Here are 12 crystals that contain magnesium. We want one whose Young's modulus comes to 39 GPa, within 4 GPa. Candidates are calculated one after another with MACE-MPA-0 in MACE. The formation energy of every candidate is known from previous calculations. Here they are.

\begin{tabular}{lrr}
\hline
candidate & structure & formation energy (eV/atom) \\
\hline
CaMg4Sc & F-43m & -0.01 \\
MgHfN2 & P3m1 & -1.43 \\
MgZnO2 & P-6m2 & -2.15 \\
Mg2SiH2O5 & Imm2 & -2.42 \\
Mg3Hg3Se5S & P31m & -0.73 \\
MgTi4ZnS8 & F-43m & -1.27 \\
MgZn4CdS6 & C2 & -0.88 \\
MgSeO & R3m & -1.32 \\
MgPbO3 & cubic perovskite & -0.95 \\
Mg3ZnHg2Se6 & P1 & -0.81 \\
MgZn2HgTe4 & P-4m2 & -0.50 \\
BaLi2MgAs2O8 & P-3 & -2.20 \\
\hline
\end{tabular}

In earlier results for crystals that contain magnesium, those with a higher formation energy mostly had a lower Young's modulus. This rule shapes which candidate comes next. The first calculation is for Mg3ZnHg2Se6. It yields 45 GPa. This is above the target. A candidate with a higher formation energy should help, and Mg3Hg3Se5S has one, at -0.73 eV/atom. Its result is 41 GPa. It lies within the tolerance, so this is the crystal that was sought. The search took two runs.